I looked for the biaxial strain in the (0001) plane at which the volume per atom of HfSe2 (CdI2 type) hits 24.3 Å³ (tolerance 0.1 Å³), using LDA in GPAW 26.7.0. Runs are only available at -3, -1.5, 0, +1.5 and +3 %.

A first run at +1.5 % gives 23.7 Å³.

Stretching a crystal usually gives it more volume. With the current value too low, that points to +3 %, and the run there gives 24.3 Å³. That is within the tolerance, so the search stops here.